**Crystals of space group Cm: identification of a crystal with a target transverse speed of sound**

Among 15 crystals of space group Cm, one with a transverse speed of sound of 3.049 km/s (tolerance 0.100 km/s) is sought. Each candidate is calculated in turn at the SevenNet-0 level in SevenNet.

Values of mean nearest-neighbour distance for each candidate, from earlier calculations, are listed below.

| candidate | mean nearest-neighbour distance (Å) |
|---|---|
| TaWMo2P4 | 2.453 |
| Al8SbP7 | 2.387 |
| YSc4AlInN7 | 2.194 |
| TiSiN2O | 1.733 |
| Nb3SbO10 | 1.924 |
| YAlInN3 | 2.038 |
| AlGa2In3N6 | 2.019 |
| TaAg2Pt2 | 2.747 |
| Al3Ga4InN8 | 1.942 |
| AlB5Sb6 | 2.313 |
| In2Cd3SnO8 | 2.134 |
| MgSn4Se2S3 | 2.730 |
| Ag2HgSiTe2SeO | 2.237 |
| Al2Ga2SiO8 | 1.810 |
| MgZn2Cd2O5 | 2.043 |

Earlier results for crystals of space group Cm show that those with a larger mean nearest-neighbour distance mostly have a lower transverse speed of sound. This guides the choice of candidates. First run: AlB5Sb6, with a transverse speed of sound of 2.386 km/s. The result falls short of the target. The next candidate has a smaller mean nearest-neighbour distance: In2Cd3SnO8 (2.134 Å), which gives 1.966 km/s. With In2Cd3SnO8 the deviation increased, against the expected trend. The mean nearest-neighbour distance alone does not account for the result, so further runs follow. Since the value is below the target, Al2Ga2SiO8 is chosen next for its smaller mean nearest-neighbour distance of 1.810 Å. It yields 4.421 km/s. From a straight line through the two most recent results, the target lies at a mean nearest-neighbour distance of about 1.991 Å. The next run is therefore AlGa2In3N6 (mean nearest-neighbour distance 2.019 Å), giving 3.314 km/s. A linear estimate from the last two results gives a mean nearest-neighbour distance of roughly 2.069 Å. The closest remaining candidate is MgZn2Cd2O5 (2.043 Å), with a result of 2.375 km/s. Too low. Moving to a smaller mean nearest-neighbour distance, the next run is YAlInN3 (mean nearest-neighbour distance 2.038 Å), with a result of 3.086 km/s. This is the required crystal. The search is complete after six runs.